### Adjusting the share of Te replaced by Sb to reach a set lattice parameter b in MgCd4Te4Se (Cm)

The share of Te replaced by Sb at which the lattice parameter b of MgCd4Te4Se (Cm) attains 4.447 Å, within 0.020 Å, was located by means of r2SCAN calculations in VASP. Runs are available at 0, 8.33, 12.5 and 25 % and at no other settings.

The search started at 8.33 %, where the value obtained was 4.535 Å.
The value is too high, and one point alone does not indicate the direction of the trend. A second run at 0 % gave 4.571 Å.
From a linear estimate through the last two runs, the target should be reached at roughly 28.7 %. At 25 %, the closest accessible setting, the value was 4.405 Å.
As the target lies between the values at 8.33 % and 25 %, a calculation at 12.5 % followed. This gave 4.481 Å.
Although the target of 4.447 Å is bracketed by the results for 12.5 % and 25 %, two neighbouring settings, neither lies within the tolerance, so the search stops without a match. The closest result is 4.481 Å, obtained with 12.5 %. Interpolating linearly, the target would be reached at roughly 18.1 %.